# Screening of crystals that contain palladium for a set bulk modulus

Here, 13 crystals that contain palladium are candidates, and the task is to find one whose bulk modulus is 146 GPa, within 6 GPa. Bulk modulus is calculated for each in turn with MACE-MPA-0 in MACE.

The table below lists the volume per atom of each candidate, taken from earlier calculations.

```
candidate     structure  volume per atom (Å³)
Co3Pd3PtW         P-4m2                 13.74
NaPd2O3            R-3m                 15.21
SrZrPd4Si4         P4mm                 17.48
Pd8Mo            I4/mmm                 15.36
MnCoPd2              Cm                 14.26
PdPtIr2Si4           Pm                 14.77
NiAu2PdSn4        P-3m1                 21.28
Au3Pd        Cu3Au type                 17.34
Pd3Ru3Si2Ge         P-6                 14.25
Co4Ag3Pd           R-3m                 14.30
MnFePd5Pt          Pmmm                 15.07
AuPd5C2              C2                 13.84
AuPdSn4Bi4           C2                 28.03
```

The choice is guided by earlier results for crystals that contain palladium: those with a larger volume per atom mostly have a lower bulk modulus. The search begins with NiAu2PdSn4, which gives 85 GPa. Too low. Next comes Au3Pd, whose volume per atom is smaller at 17.34 Å³, and it gives 141 GPa. This matches the target of 146 GPa within the tolerance, and after two runs the crystal sought has been found.